The question addressed here is what biaxial strain in the (0001) plane gives ScMn2InO6 (P-3m1) a density of 5.62 g/cm³, within 0.02 g/cm³. It is answered by a sequence of PBEsol calculations in VASP. Calculations are available only at the following settings: -3.6, -2.4, -1.2 and 0 %.

The first run, at -1.2 %, gives 5.50 g/cm³.

So far the result is too low. It is known that stretching a crystal usually lowers its density. The search therefore moves to -2.4 %, which yields 5.57 g/cm³.

A straight line through the last two runs reaches the target at about -3.3 %. The nearest available setting is -3.6 %, which gives 5.65 g/cm³.

Between the neighbouring settings -3.6 % and -2.4 % the result passes the target of 5.62 g/cm³, but neither setting comes within the tolerance. The setting -3.6 % gives the closest value, 5.65 g/cm³. Interpolating linearly, the target would be reached at roughly -3.1 %.